Selecting from crystals of two elements by density

Calculations with HSE06 in the unnamed plane-wave code are used to search 11 crystals of two elements. The target is a density of 2.5 g/cm³, with a tolerance of 0.2 g/cm³. One candidate is calculated at a time.

Below, the candidates appear with their known mean atomic mass.

\begin{tabular}{lrr}
\hline
candidate & structure & mean atomic mass (u) \\
\hline
MgO & wurtzite & 20 \\
GaN & wurtzite & 42 \\
SnTe2 & R-3m & 125 \\
GaP & zinc blende & 50 \\
TiTe2 & CdI2 type & 101 \\
MgH2 & fluorite & 9 \\
CuI & wurtzite & 95 \\
MgB & CsCl type & 18 \\
MgH2 & rutile & 9 \\
SnTe & zinc blende & 123 \\
CsI & zinc blende & 130 \\
\hline
\end{tabular}

The choice is guided by a trend. For crystals of two elements, those with a higher mean atomic mass mostly show a higher density. The search starts with GaP, which gives 4.1 g/cm³. The result lies above the target. We therefore turn to a crystal with a lower mean atomic mass: MgH2 (fluorite), at 9 u. Its value is 1.7 g/cm³. On a linear estimate, the target corresponds to a mean atomic mass of about 23 u. The nearest remaining candidate is MgO, with a mean atomic mass of 20 u. It yields 2.8 g/cm³. A straight line through the last two results puts the target at a mean atomic mass of about 17 u. Of the remaining candidates, MgB comes nearest, at 18 u. It gives 2.4 g/cm³. This crystal meets the requirement, and the search ends.